Screening crystals that contain aluminium for a target effective hole mass

Which of 10 crystals that contain aluminium has an effective hole mass of 1.39 mₑ, within 0.05 mₑ? We calculate the effective hole mass one candidate at a time with LDA in SIESTA 5.4.2.

The table below gives the minimum direct gap of each candidate, taken from earlier calculations.

<table>
<tr><th>candidate</th><th>minimum direct gap (eV)</th></tr>
<tr><td>Y2AlInN4 (P3m1)</td><td>1.33</td></tr>
<tr><td>Al3BN4 (Cmc2_1)</td><td>3.90</td></tr>
<tr><td>AlB2PN2 (I-4m2)</td><td>1.17</td></tr>
<tr><td>ScAl5N6 (P3m1)</td><td>2.98</td></tr>
<tr><td>Al2CO (I-42d)</td><td>2.20</td></tr>
<tr><td>AlGaSbAs (P3m1)</td><td>0.35</td></tr>
<tr><td>Al3B2As3P2 (R3m)</td><td>0.61</td></tr>
<tr><td>AlInS3 (R32)</td><td>1.66</td></tr>
<tr><td>Al3GaSb3As (Cm)</td><td>0.47</td></tr>
<tr><td>InAlN2 (R-3m)</td><td>2.23</td></tr>
</table>

Since earlier results for crystals that contain aluminium show a larger minimum direct gap mostly accompanying a larger effective hole mass, the search among them relied on this tendency.

The first calculation, for AlB2PN2, yields 0.38 mₑ. This is too low, so a crystal with a larger minimum direct gap comes next: ScAl5N6, whose minimum direct gap is 2.98 eV. It gives 1.36 mₑ. This is the crystal that was sought, and the search ends here.